Cd4TeSe2S (P3m1): the biaxial strain in the (0001) plane required for a prescribed density

We sought the biaxial strain in the (0001) plane at which the density of Cd4TeSe2S (P3m1) reaches 5.40 g/cm³, within 0.01 g/cm³, using r2SCAN calculations in GPAW. Runs can be carried out only at -1, -0.5, 0, +0.5 and +1 %, with no intermediate settings.

The search starts at +1 % with a result of 5.37 g/cm³. It is known that stretching a crystal usually lowers its density. As the value reached so far is too low, the search moves to the side this points to, where 0 % gives 5.43 g/cm³. The linear estimate based on the last two runs is about +0.50 %, and the closest setting that can be used, +0.5 %, gives 5.40 g/cm³. The value is within the tolerance, which ends the search.